The target is a bulk modulus of 32.40 GPa, with a tolerance of 7.00 GPa, and the candidates are 12 crystals of space group P4/mmm. Their bulk modulus is calculated one by one with PET-OMAD-S in UPET.

Earlier calculations provide the mean nearest-neighbour distance of each candidate, and the table below summarises them.

| candidate | mean nearest-neighbour distance (Å) |
|---|---|
| ScZrRu2 | 2.765 |
| TiTa4Ru5 | 2.691 |
| NaSc2HgTe4 | 2.977 |
| ReWO6 | 1.875 |
| Li2MgSb | 2.986 |
| WSeO6 | 1.841 |
| LaScP2 | 2.836 |
| Y2SbP | 2.942 |
| Li2PbAsN | 2.293 |
| TiTa2Ru3 | 2.679 |
| YTi2S4I | 2.446 |
| Cd2Sn2TeSe3 | 2.928 |

Earlier results suggest a useful rule for crystals of space group P4/mmm: where the mean nearest-neighbour distance is larger, the bulk modulus is mostly lower. The search followed this rule in choosing candidates.

The search begins with ScZrRu2, for which the calculation gives 162.92 GPa.

As this is above the target, the next candidate is Li2MgSb, whose mean nearest-neighbour distance of 2.986 Å is larger. Its calculation yields 33.78 GPa.

Since this lies within the tolerance, the crystal in question is the one sought, and the search stops after two runs.